Among 14 crystals of space group P3m1 that contain nitrogen, a crystal with an elastic constant C33 of 638.8 GPa (tolerance 20.0 GPa) was sought. Each candidate was calculated in turn with MACE-MPA-0 in MACE 0.3.16. The table below records the formation energy of each candidate, as obtained in earlier calculations.

| candidate | formation energy (eV/atom) |
|---|---|
| ZrTiMo2N4 | -0.88 |
| B5SbN6 | -0.61 |
| Al5GaAs3N3 | -0.64 |
| ScAlBN3 | -1.01 |
| NbRuCN | -0.13 |
| AlGa4InN6 | -0.55 |
| Zr2Nb4C3N3 | -0.93 |
| Al2Ga6As7N | -0.32 |
| GaBAsN | -0.20 |
| MgSnN2 | -0.30 |
| AlGa3SbN3 | -0.50 |
| Al2GaSbAs2N2 | -0.18 |
| ScAlInN3 | -0.91 |
| AlIn3Sb3N | 0.12 |

For crystals of space group P3m1 that contain nitrogen, earlier results indicated that the elastic constant C33 was mostly lower where the formation energy was higher. The search made use of this.

B5SbN6 was calculated first. Its elastic constant C33 came out at 504.5 GPa. The value was below the target. ZrTiMo2N4 followed, with a lower formation energy of -0.88 eV/atom, and yielded 639.0 GPa. This crystal fulfilled the target, 638.8 GPa, and the search ended after two runs.